Target: a band gap of 3.201 eV for Ba3WO6 (R-3), within 0.004 eV. The setting varied is biaxial strain in the (0001) plane, and the band gap is calculated with MS2 using GPAW. All geometries come from an earlier relaxation with r2SCAN. Only the following settings can be checked: -0.8, 0, +0.8 and +1.6 %.

First, at 0 %: 3.233 eV.
Too high. With only one point the direction is unclear, so +0.8 % was tried next, giving 3.202 eV.
The result meets the target (3.201 eV) within tolerance. Search complete.